## Biaxial strain in its plane needed for the target film height of VWTe2S2 (single layer)

This report tracks a search for the biaxial strain in its plane that brings the film height of VWTe2S2 (single layer) to 3.339 Å within 0.008 Å, using PET-OMat-S in UPET 0.3.1. Only the settings -1.5, 0, +1.5 and +3 % are available for runs.

The first run, at +1.5 %, gives 3.284 Å.

Too low. One point gives no direction, so the second run is at +3 %, giving 3.252 Å.

A straight line through the last two runs reaches the target at about −1.1 %. The nearest available setting, −1.5 %, gives 3.356 Å.

Since the target falls between −1.5 % and +1.5 %, we try 0 % and get 3.318 Å.

The search ends without a match. Between the neighbouring settings −1.5 % and 0 % the result crosses 3.339 Å, but neither falls within tolerance. −1.5 % comes closest, with 3.356 Å, and a straight line between the two gives about −0.8 %.